**Choosing the biaxial strain in the (001) plane at which TiSi2O6 (C222) attains a required minimum direct gap**

At which biaxial strain in the (001) plane does the minimum direct gap of TiSi2O6 (C222) reach 4.05 eV, to within 0.01 eV? Calculations with PBE in VASP are used to find out. Calculations can be run only at the following settings: 0, +1, +2 and +3 %.

The search starts at 0 %. The result there is 4.15 eV. With the first setting already at the limit of the range and its result too high, every remaining candidate lies on one side. Next in line is +2 %, with a result of 4.10 eV. The direction was right, but the step fell short, so we continue to +3 %. The result is 4.05 eV. That is close enough to the target to count, and the search ends here.